We look for the share of Sr replaced by Mg at which Sr (hcp) has a volume per atom of 52.1 Å³, within 2.0 Å³, and run r2SCAN calculations in VASP to find it. Only 0, 12.5, 50, 75 and 100 % are available as settings for the runs.

Our first run uses 100 % and returns 22.5 Å³. Our first run sits at an extreme setting, and its value comes out too low. Only settings on one side remain, so we try 75 % next, which gives 30.0 Å³. A straight line through the last two points meets the target at roughly 1 %. At 0 %, the nearest setting, we get 57.0 Å³. The linear estimate from the last two runs points to about 14 %, so we run the nearest setting, 12.5 %, and get 51.4 Å³. This lies within the tolerance, so the search stops here after four runs.

All runs from this page appear in the following table in the order in which they were made.

| share replaced (%) | volume per atom (Å³) |
|---|---|
| 100 | 22.5 |
| 75 | 30.0 |
| 0 | 57.0 |
| 12.5 | 51.4 |